I search for the pressure that gives BaLaSn2O6 (R32) a volume per atom of 13.7 Å³ (tolerance 0.1 Å³), calculating with CHGNet 0.3.0 in the chgnet package. Runs are possible at 0, 3, 6 and 12 GPa only, so I have to work with those points.

First run at 0 GPa: 14.9 Å³. The last result is too high, and pressure lowers the volume per atom. I therefore chose 3 GPa as the next setting. Result: 14.4 Å³. Taking the last two points as a straight line puts the target at roughly 7.2 GPa, so I go to 6 GPa, the nearest setting. It gives 14.1 Å³. From a straight line through the last two runs the target should lie at about 10.0 GPa. At 12 GPa, the closest I can use, I get 13.7 Å³. This is close enough to 13.7 Å³, and the search ends.

For reference, here are all the runs, in the order I ran them.

```
pressure (GPa)  volume per atom (Å³)
0                               14.9
3                               14.4
6                               14.1
12                              13.7
```